Target: a maximum gap near the Fermi level of 3.398 eV, within 0.100 eV, among 15 vanadium-doped crystals. Candidates are computed in turn with PBEsol in VASP.

From earlier calculations, the candidates have the following distances to the site's neighbours:

| candidate | crystal structure | defect | mean distance to neighbours (Å) |
|---|---|---|---|
| BaZrB2O6 | R-3 | V-doped, cell of 40 atoms | 1.933 |
| Hf2SiGeO8 | I-4 | V-doped, cell of 24 atoms | 2.098 |
| BPO4 | I-4 | V-doped, cell of 30 atoms | 1.705 |
| NaLiCrO4 | Cmcm | V-doped, cell of 28 atoms | 1.712 |
| Sr2TiO4 | I4/mmm | V-doped, cell of 35 atoms | 1.917 |
| Si2GeO6 | C2 | V-doped, cell of 36 atoms | 1.776 |
| SrLiTiH6 | F-43m | V-doped, cell of 36 atoms | 1.803 |
| ZrHf3O8 | Amm2 | V-doped, cell of 24 atoms | 1.852 |
| Hf2SiSnO8 | I-4m2 | V-doped, cell of 24 atoms | 1.923 |
| HfTi3O8 | P2/m | V-doped, cell of 24 atoms | 1.944 |
| Ba2HfO4 | I4/mmm | V-doped, cell of 35 atoms | 1.963 |
| SiGeO4 | Cmmm | V-doped, cell of 24 atoms | 1.901 |
| MoN2 | P6_3/mmc | V-doped, cell of 24 atoms | 2.035 |
| TiO2 | Pnnm | V-doped, −1.2% biaxial strain in the (100) plane, cell of 24 atoms | 1.913 |
| BaTiB2O6 | R-3 | V-doped, cell of 40 atoms | 1.919 |

Among vanadium-doped crystals, those whose distance to the site's neighbours is larger have mostly shown a smaller maximum gap near the Fermi level in earlier results. The search uses this as a guide. The first candidate, V-doped ZrHf3O8, gives 2.238 eV. Since the result falls short of the target, the next candidate is chosen with a smaller distance to the site's neighbours. This is V-doped BPO4, with a distance to the site's neighbours of 1.705 Å, and its calculation yields 3.414 eV. The result meets the target of 3.398 eV, which ends the search with this crystal.